Finding the biaxial strain in the (010) plane that gives Ni2PdIrSi4 (Pm) the wanted strain normal to the plane

This search looks for the biaxial strain in the (010) plane that gives Ni2PdIrSi4 (Pm) a strain normal to the plane of 3.0 %, within 0.3 %. All runs use PET-OMat-S in UPET. The available settings are -2, -1, +1 and +2 %, and no others can be run.

Our first run is at +2 %, with a result of -3.1 %. Given that a crystal that is stretched in a plane usually gets thinner across it, and with the last value too low, the search moves on to +1 %. That run gives -1.5 %. A straight line through the last two runs reaches the target at about -1.8 %. The nearest available setting is -2 %, which gives 3.0 %. With that, the result is inside the tolerance and no further runs are needed.

Here are all the runs described above, in the order we did them:

\begin{tabular}{lr}
\hline
strain (\%) & normal strain (\%) \\
\hline
2 & -3.1 \\
1 & -1.5 \\
-2 & 3.0 \\
\hline
\end{tabular}